Finding a target lattice parameter a among crystals of space group Imma that contain nitrogen

I looked among 13 crystals of space group Imma that contain nitrogen for a lattice parameter a of 6.520 Å, within 0.080 Å. The lattice parameter a was calculated for one candidate after another, with PBE in VASP. The table below gives the known mean atomic mass of every candidate.

```
candidate  mean atomic mass (u)
Zr3NbN4                    52.8
Hf2SnN4                    76.0
TiNbN2                     42.2
Si2GeN4                    26.4
Zr3TiN2                    58.3
Sc3GaN4                    32.6
Sc2AlInN4                  36.0
Ge2SiN4                    32.8
Ge2SnN4                    45.7
Nb2CN                      53.0
Zr2HfTiN4                  58.1
ZrNbN2                     53.0
Zr2SnN4                    51.0
```

Among crystals of space group Imma that contain nitrogen, earlier results show that those with a higher mean atomic mass mostly have a larger lattice parameter a. I used this to guide the choice.

For the first candidate, Sc3GaN4, the lattice parameter a is 4.488 Å.

That is too low, so I turned next to a crystal with a higher mean atomic mass: Zr3TiN2, whose mean atomic mass is 58.3 u. It gives 6.488 Å.

This is the crystal sought, with a value that matches 6.520 Å within the tolerance.